Searching films with (100) faces that contain oxygen for a target electron affinity

Search among 11 films with (100) faces that contain oxygen for one with an electron affinity of 2.240 eV, with a tolerance of 0.100 eV. The electron affinity of each candidate is calculated in turn, with PBE in GPAW. For the structures, a prior PBEsol relaxation was used. Band gaps for each candidate, from earlier calculations:

```json
[
  {"candidate": "Ta3P3Se2O13(100)", "crystal structure": "–", "film": "10 Å, Se at the surface", "band gap (eV)": 0.68},
  {"candidate": "HfO2(100)", "crystal structure": "P4_2/nmc", "film": "10.7 Å", "band gap (eV)": 3.73},
  {"candidate": "AlGaO3(100)", "crystal structure": "C2/m", "film": "11.8 Å", "band gap (eV)": 3.31},
  {"candidate": "SiO2(100)", "crystal structure": "P4_12_12", "film": "7.6 Å", "band gap (eV)": 5.71},
  {"candidate": "Li2GeO3(100)", "crystal structure": "Cmc2_1", "film": "4.8 Å", "band gap (eV)": 3.76},
  {"candidate": "Zr4HfO10(100)", "crystal structure": "I4/m", "film": "8.0 Å", "band gap (eV)": 0.74},
  {"candidate": "Ti4SeO7(100)", "crystal structure": "–", "film": "12 Å, Se at the surface", "band gap (eV)": 1.18},
  {"candidate": "TiO2(100)", "crystal structure": "P4_2/mnm", "film": "11.5 Å", "band gap (eV)": 2.13},
  {"candidate": "PbO2(100)", "crystal structure": "Pbcn", "film": "5.1 Å", "band gap (eV)": 0.52},
  {"candidate": "Y2Si3N4O3(100)", "crystal structure": "P-42_1m", "film": "11.4 Å", "band gap (eV)": 1.66},
  {"candidate": "BAsO4(100)", "crystal structure": "I-4", "film": "4.5 Å", "band gap (eV)": 2.84}
]
```

Within films with (100) faces that contain oxygen, earlier results mostly pair a larger band gap with a smaller electron affinity. The selection follows this. For TiO2(100), the first candidate, the calculated electron affinity is 5.496 eV. The result lies above the target, so the search moves to a larger band gap. SiO2(100), at 5.71 eV, gives 2.281 eV. The search ends with SiO2(100), which gives 2.281 eV, close enough to 2.240 eV.